This search goes through 8 crystals with the wurtzite structure to find one with a transverse speed of sound of 2.82 km/s within 0.20 km/s. The calculations use PET-OMAD-S in UPET, one crystal at a time. For all candidates, the mean atomic mass is known in advance. The values are as follows.

| candidate | mean atomic mass (u) |
|---|---|
| AlN | 20.49 |
| InSb | 118.29 |
| ZnS | 48.72 |
| BN | 12.41 |
| BAs | 42.87 |
| BP | 20.89 |
| ZnO | 40.69 |
| CuBr | 71.72 |

Among crystals with the wurtzite structure, a higher mean atomic mass has mostly gone together with a lower transverse speed of sound in earlier results. The search uses this as a guide. For InSb, the first crystal calculated, the result is 1.84 km/s. The result lies below the target. We therefore move to a lower mean atomic mass and calculate CuBr (71.72 u), which yields 1.34 km/s. For CuBr the value moved the wrong way, which shows that the mean atomic mass is not the only factor. The search continues from here. Since the value is too low, the next candidate is BAs, with a lower mean atomic mass of 42.87 u. Its result is 4.50 km/s. A straight line through the last two results places the target at a mean atomic mass of about 58.21 u. The closest remaining candidate is ZnS (48.72 u), which gives 2.89 km/s. This is the crystal that was looked for, so the search ends here.